Which of 9 films with (11-20) faces has an electron affinity of 3.9 eV, within 0.1 eV? Candidates are calculated one at a time with r2SCAN+rVV10 in VASP. All crystal structures had previously been relaxed using PBEsol. The table below gives the band gap of each candidate. All values come from earlier calculations.

| candidate | crystal structure | film | band gap (eV) |
|---|---|---|---|
| Ga2In2AsP2N(11-20) | – | 8 Å, N at the surface | 1.30 |
| Al2SbP(11-20) | R3m | 10.3 Å | 0.60 |
| HgTe(11-20) | wurtzite | 11.5 Å | 0.86 |
| Zn2SeS(11-20) | R3m | 3.9 Å | 3.10 |
| GaCuSeS(11-20) | P3m1 | 7.7 Å | 0.96 |
| BaHfN2(11-20) | R3m | 9.1 Å | 0.61 |
| Si2GeSn(11-20) | R3m | 8.2 Å, H-capped | 1.40 |
| K3Ca3C3S2O7F3(11-20) | – | 8 Å, S at the surface | 3.91 |
| YCuO2(11-20) | R-3m | 7.0 Å | 2.40 |

Earlier results are available for films with (11-20) faces. They show that the electron affinity mostly falls as the band gap rises, so a larger band gap points to a smaller electron affinity. This guides the selection.

The first calculation, for YCuO2(11-20), gives 1.7 eV.

The result is below the target. A smaller band gap is chosen next: BaHfN2(11-20), with 0.61 eV, which gives 2.4 eV.

This result is too low, so the next candidate should have a smaller band gap. It is Al2SbP(11-20), with a band gap of 0.60 eV, and gives 4.6 eV.

The search ended without a match after three runs. Based on the results so far and the search rule, the sought crystal should have a band gap between 0.60 eV and 0.61 eV. None of the untried candidates falls in this range. The closest result was that of Al2SbP(11-20), with 4.6 eV.